The task here is to find, among 15 crystals that contain lead, a crystal whose band gap is 1.66 eV within 0.10 eV. Each candidate is calculated in turn with HSE06 in VASP 6.6.1. These calculations start from structures relaxed with r2SCAN, not with the method used for the properties themselves. The table below gives the mean atomic mass of each candidate, which is known beforehand.

```
candidate          mean atomic mass (u)
ZrTi2Pb3O9 (Pm)                      64
ZnPbS2 (P-4m2)                       84
Pb4Se3S (P-6m2)                     137
CsPbICl2 (P4/mmm)                   108
Ti2SnPb3O9 (P4mm)                    65
Hg3PbTe4 (Pm-3m)                    165
PbSe2 (I4/mcm)                      122
ZnPb5Te6 (C2/m)                     156
HgPbS2 (R-3m)                       118
CsPbBr3 (Pnma)                      116
ZrTiSnPb3O9 (Cm)                     68
V2Pb3O8 (C2)                         65
Cd2Pb2TeSe2S (Pm)                   120
HfTiPb2O6 (P4mm)                     74
PbSe2 (Pbcn)                        122
```

Earlier results for crystals that contain lead show that those with a higher mean atomic mass mostly have a smaller band gap. We use this to guide the choice among the candidates.

1. Starting with ZrTiSnPb3O9, we obtain a band gap of 3.68 eV.
2. The result lies above the target, and we therefore turn to a crystal with a higher mean atomic mass: CsPbBr3, whose mean atomic mass is 116 u. It gives 3.75 eV.
3. Here the rule of thumb fails, since CsPbBr3 lies further from the target than before. Other factors besides the mean atomic mass play a part, and the search continues. To bring the value down, the next candidate is Hg3PbTe4, with a higher mean atomic mass, namely 165 u. Its result is 0.00 eV.
4. The linear estimate from the last two results is a mean atomic mass of about 143 u. Among the remaining crystals, Pb4Se3S, with 137 u, is nearest, and its value is 1.72 eV.

Since the result falls within the tolerance, the search ends with this crystal.